This section searches for the biaxial strain in the (001) plane that gives WMoO6 (Pm) a band gap of 1.690 eV, within 0.040 eV, using rVV10 in the unnamed plane-wave code. In this workflow the setting can take the values -3, -1.5, 0, +1.5 and +3 % and nothing in between.

The search begins with a run at 0 %, which gives 1.464 eV. This is below the target, and one run does not show which way to go, so a second run is made at +3 %. It gives 1.855 eV.

A straight line through the last two runs reaches the target at about +1.7 %. The nearest setting available is +1.5 %, which gives 1.672 eV. Since this is close enough to 1.690 eV, within the tolerance, no further runs are needed. The search took three runs in total.